This search looks for the biaxial strain in the (001) plane that gives SnPbSeS (Pm) a band gap of 0.21 eV, with a tolerance of 0.02 eV. All runs use LDA in Elk 10.4.9. Before these calculations, all structures had been relaxed with rev-vdW-DF2. Runs are available only at -3, -2, -1 and 0 %.

The first run, at −2 %, gives 0.39 eV. Since the value is too high and its trend unknown, the next run goes to −1 % and gives 0.52 eV. By a straight line through the two latest values, the target lies at about −3.4 %. At −3 %, the nearest setting, the result is 0.20 eV. This is within the tolerance. The search ends after three runs.